# Adjusting strain along [110] under uniaxial stress to reach a target volume per atom for SiC (zinc blende)

The question is which strain along [110] under uniaxial stress brings the volume per atom of SiC (zinc blende) to 10.14 Å³, within 0.01 Å³. It is answered by LDA calculations carried out with CP2K. Runs are available at -2, -1, 0, +1 and +2 % and at no intermediate or further settings.

A first run at 0 % results in 10.07 Å³.

Because stretching a crystal usually gives it more volume, a value that is too low indicates which side to search. The next setting was +1 %, and the result was 10.14 Å³. This is within the tolerance, so the search ends after two runs.